We search 12 crystals of space group Cmmm for a mean nearest-neighbour distance of 2.53 Å, within 0.02 Å, and calculate the mean nearest-neighbour distance for one candidate at a time with PBEsol in VASP. For every candidate, the mean atomic mass is already known. The table shows these values.

| candidate | mean atomic mass (u) |
|---|---|
| SiSn2PbO8 | 50.06 |
| Ti3GeO8 | 28.69 |
| Ti3NbN4 | 36.57 |
| FeCo2Sn3 | 88.31 |
| La3ScAl2O9 | 43.98 |
| Zr3HfC4 | 62.53 |
| AlIn3Ni2 | 81.47 |
| Fe2Ni9Pt | 69.58 |
| Al3Ni2Ru | 49.90 |
| Y3GaN4 | 49.06 |
| AgPF4 | 35.81 |
| Si2SnPbO8 | 42.51 |

The choice follows a trend from earlier results. In crystals of space group Cmmm, the mean nearest-neighbour distance is mostly larger when the mean atomic mass is higher. We begin the search with AgPF4. Its mean nearest-neighbour distance comes out as 2.00 Å. This is below the target, so we pick a crystal with a higher mean atomic mass next: Fe2Ni9Pt, with a mean atomic mass of 69.58 u. It gives 2.45 Å. From a linear estimate based on the last two results, we expect the target near a mean atomic mass of 75.58 u. The nearest remaining candidate is AlIn3Ni2, at 81.47 u, which yields 2.53 Å. The result falls within the tolerance, so this is the crystal the search is after.